The question was at which share of Mg replaced by Be the lattice parameter a of MgTe (wurtzite) reaches 4.5502 Å, within 0.0040 Å. We answered it with r2SCAN calculations in VASP. Runs were only possible at 0, 4.17, 6.25 and 12.5 %.

A first run was made at 12.5 % and gave 4.4976 Å. After the first run at the end of the range gave too low a value, the only settings left were on one side of it. We ran 4.17 % next. The result was 4.5476 Å. This was close enough to 4.5502 Å, which ended the search after two runs.